Adjusting biaxial strain in the (001) plane to reach a target maximum zone-centre phonon frequency without LO shift in SiGe (Pmma)

At which biaxial strain in the (001) plane does the maximum zone-centre phonon frequency without LO shift of SiGe (Pmma) come to 474.82 cm⁻¹, to within 0.70 cm⁻¹? This question is addressed through PBE calculations carried out in GPAW. Runs are possible at -1, -0.5, 0, +0.5 and +1 % and at no other settings.

The initial run was made at 0 % and produced 467.23 cm⁻¹. To determine the direction of change, given that the value is too low, a second run was made at -0.5 %. It produced 470.83 cm⁻¹. A straight line through the last two runs reaches the target at about -1.05 %. The nearest available setting is -1 %, which gave 474.38 cm⁻¹. This value agrees with the target of 474.82 cm⁻¹ within the tolerance, and the search ends here.